Selecting among crystals that contain gallium a crystal with a chosen band gap

In this example we ask which of 13 crystals that contain gallium has a band gap of 1.00 eV, within 0.20 eV. The band gap is calculated for one candidate at a time, using mBJ in VASP. It should be mentioned that the crystal structures were taken from an earlier relaxation with r2SCAN.

The table below gives the mean atomic mass of each candidate, which is known in advance.

```json
[
  {"candidate": "Al6GaP7", "structure": "Cm", "mean atomic mass (u)": 32},
  {"candidate": "Sc2AlGaS6", "structure": "Cm", "mean atomic mass (u)": 38},
  {"candidate": "Al2GaSb3", "structure": "Cc", "mean atomic mass (u)": 81},
  {"candidate": "AlGaInAs3", "structure": "P3m1", "mean atomic mass (u)": 73},
  {"candidate": "GaCuSe2", "structure": "I-42d", "mean atomic mass (u)": 73},
  {"candidate": "Sc2AlGa2N5", "structure": "C2/m", "mean atomic mass (u)": 33},
  {"candidate": "Ga2AsP", "structure": "Pmn2_1", "mean atomic mass (u)": 61},
  {"candidate": "Ga2Ge2O7", "structure": "C2/c", "mean atomic mass (u)": 36},
  {"candidate": "ScAlGa2O6", "structure": "Cm", "mean atomic mass (u)": 31},
  {"candidate": "GaO", "structure": "I4/mmm", "mean atomic mass (u)": 43},
  {"candidate": "Al2Ga4P3N3", "structure": "C222", "mean atomic mass (u)": 39},
  {"candidate": "Ga2O3", "structure": "Pbcn", "mean atomic mass (u)": 37},
  {"candidate": "GaAg2BiO4", "structure": "P-3m1", "mean atomic mass (u)": 70}
]
```

To choose among the candidates, we can draw on earlier results for crystals that contain gallium. In these, crystals with a higher mean atomic mass mostly have a smaller band gap.

We begin with Sc2AlGaS6. Its band gap comes out as 1.42 eV.

Because this is too high, the next run is for GaO, a crystal with a higher mean atomic mass (43 u). It yields 3.23 eV.

This is a step in the wrong direction, although the rule of thumb suggested otherwise. The mean atomic mass is clearly not all that counts, as the case of GaO shows. We are above the target, so we look for a higher mean atomic mass. The choice falls on AlGaInAs3, with 73 u, which gives 1.03 eV.

This crystal meets the target within the tolerance, which concludes the search.